### Exercise: screening crystals of space group P4/mmm that contain sulfur for a target formation energy

We are given 12 crystals of space group P4/mmm that contain sulfur. We look for one whose formation energy equals 0.43 eV/atom to within 0.08 eV/atom. Each candidate is calculated separately with PBEsol in GPAW 26.7.0. For each candidate, the volume per atom is known from earlier work. We list them here.

| candidate | volume per atom (Å³) |
|---|---|
| BaHfSO2 | 17.866 |
| WMoS6 | 24.910 |
| WTeS6 | 28.548 |
| Pb4Se3S | 27.655 |
| Sn2TeS | 27.539 |
| GaInS2 | 19.656 |
| Sn4Se3S | 25.465 |
| LaGa2BiS6 | 20.601 |
| Ge4Se3S | 20.847 |
| Ba2ZrSnS6 | 24.850 |
| Ge2Pb2TeSe2S | 25.845 |
| BaAlS2F | 18.719 |

Among crystals of space group P4/mmm that contain sulfur, a larger volume per atom mostly goes with a higher formation energy. This is known from earlier results. It helps us choose the next candidate.

Step 1: calculate BaAlS2F. The result is -2.08 eV/atom. The result falls short of the target. The next candidate should have a larger volume per atom. We take WTeS6, whose volume per atom is 28.548 Å³, and obtain 0.42 eV/atom. The value matches the target within the tolerance. This crystal is the one sought, found after two runs.